## Finding the pressure at which AlH3 (R-3c) reaches a target change in volume per atom

Using LDA in GPAW, I look for the pressure at which AlH3 (R-3c) reaches a change in volume per atom of -8.812 %, within 0.700 %. I can run calculations only at the following settings: 5, 10, 15 and 20 GPa.

I start at 10 GPa and obtain -14.558 %.

The value is below the target. To find the direction, I run a second point at 15 GPa, which gives -18.880 %.

From a straight line through the last two points, the target lies at roughly 3.4 GPa. I use 5 GPa and get -8.793 %.

It matches the target of -8.812 % within the tolerance. Search complete.